The task was to identify, among 9 crystals that contain manganese, a crystal with a density of states near the Fermi level of 0.493 states/eV per atom ± 0.020 states/eV per atom. I calculated candidates one by one using r2SCAN+rVV10 in the unnamed code. Structural relaxation was done separately, with PBEsol, before these runs.

The candidates and their known mean atomic mass are as follows.

| candidate | structure | mean atomic mass (u) |
|---|---|---|
| MnCo2Si | Heusler | 50.22 |
| LaMnAs | P4/nmm | 89.59 |
| MgMnGe | P4/nmm | 50.62 |
| MnPt3 | Cu3Au type | 160.04 |
| MnFe4Co5 | P2/m | 57.30 |
| MnFe4Pt5 | P2/m | 125.37 |
| MnFe4Pd5 | P2/m | 81.04 |
| LaMnSi2 | Cmcm | 62.50 |
| MnFe4Ni5 | P2/m | 57.18 |

To choose among the candidates, I rely on earlier results for crystals that contain manganese, which show that those with a higher mean atomic mass mostly have a higher density of states near the Fermi level. I began with MnFe4Co5, whose density of states near the Fermi level I calculated as 0.861 states/eV per atom. The result is above the target. Next came MnCo2Si, with a lower mean atomic mass of 50.22 u, which gave 0.276 states/eV per atom. From a straight line through the last two results, the target lies at a mean atomic mass of about 52.85 u. The run for MgMnGe, the nearest remaining candidate at 50.62 u, gave 0.498 states/eV per atom. That matches the target of 0.493 states/eV per atom within the tolerance, so this is the crystal I was after.